Strain along [010] under uniaxial stress as a control parameter for the volume per atom of Cd4Te2SeS (Pm)

For Cd4Te2SeS (Pm), the strain along [010] under uniaxial stress is varied until the volume per atom comes within 0.01 Å³ of 32.01 Å³, with each setting calculated in VASP 6.6.1 at the PBE level. Only the settings -0.5, 0, +0.5 and +1 % are available for runs.

The first run is made at 0 % and gives 31.96 Å³.

The value obtained so far is too low. Since stretching a crystal usually gives it more volume, the next run is made with +0.5 %, which gives 32.01 Å³.

The target is thereby met within the tolerance, so no further runs are made.